We calculate the elastic constant C13 of 12 crystals of three elements one after the other with PBEsol in VASP 6.6.1, until a value lies within 2.0 GPa of 29.1 GPa.

The candidates and their volumes per atom, as obtained in earlier calculations, are as follows.

```
candidate          volume per atom (Å³)
Be2HgS3 (P3m1)                    17.42
TiRu6Mo (P4/mmm)                  13.81
In5Sb3As2 (R3m)                   32.03
K5Sr2Bi3 (I4/mmm)                 42.80
CaPbBi2 (P4/mmm)                  29.49
Cd2SeS (R-3m)                     21.04
Li2As2C (I4/mmm)                  26.31
YScP2 (P4/mmm)                    20.17
K2IBr (P4/mmm)                    39.51
Mg4Ta2S9 (P-3c1)                  19.66
Y2SeO2 (I4/mmm)                   17.16
SnPb4Se5 (I4/mmm)                 27.98
```

Earlier results for crystals of three elements show that those with a larger volume per atom mostly have a lower elastic constant C13. This guides the choice of candidates. First, K2IBr is calculated. Its elastic constant C13 is 4.0 GPa. Too low. Next is In5Sb3As2, whose volume per atom is smaller at 32.03 Å³. Result: 27.7 GPa. This crystal meets the target of 29.1 GPa, and the search stops here.